**The strain along [001] under uniaxial stress at which WMoO6 (Cmm2) reaches a chosen minimum direct gap**

We look for the strain along [001] under uniaxial stress that brings the minimum direct gap of WMoO6 (Cmm2) to 1.651 eV, allowing a deviation of 0.030 eV. Each run uses r2SCAN in VASP. We are restricted to runs at -3, -1.5, 0, +1.5 and +3 %.

The first run, at 0 %, gives 1.457 eV.

This is too low, and a single run does not show which way to go, so a second run is made at -1.5 %. It gives 1.655 eV.

This is within the tolerance of the target, so the search ends here.

Interpolated between the runs, the value would equal 1.651 eV at about -1.47 %.